Thickness of a film with (110) faces needed for a chosen work function in Sn (I4_1/amd)

Which thickness of a film with (110) faces brings the work function of Sn (I4_1/amd) to 4.683 eV within 0.001 eV? Runs with LDA in CP2K 2026.2 answer this. The available settings are 4.1, 8.2, 12.4 and 16.5 Å. No other settings can be run.

Starting at 8.2 Å yields 4.686 eV. Above target. With only one run the direction is unclear, so we test 4.1 Å, which gives 4.708 eV.

Wrong direction. We switch to the other side, at 12.4 Å, and obtain 4.683 eV. That is close enough to 4.683 eV. The search stops after three runs.